**Which strain along [11-20] under uniaxial stress gives ZnS (wurtzite) the minimum direct gap we want?**

The goal is to find the strain along [11-20] under uniaxial stress that brings the minimum direct gap of ZnS (wurtzite) to 2.115 eV, with a tolerance of 0.007 eV. Each run is a PBEsol calculation in GPAW. You can only run the calculation at the following settings: -3.6, -2.4, -1.2 and 0 %.

Our first run is at -3.6 %. The result is 2.016 eV.

Our first run sat at the end of the range of settings, and its value came out too low. Only settings on one side remain, so we try -2.4 % next, which gives 2.072 eV.

The linear estimate from the last two runs is about -1.5 %. Of the available settings, -1.2 % is nearest. It gives 2.118 eV.

The result is within the tolerance, and the search is finished after three runs.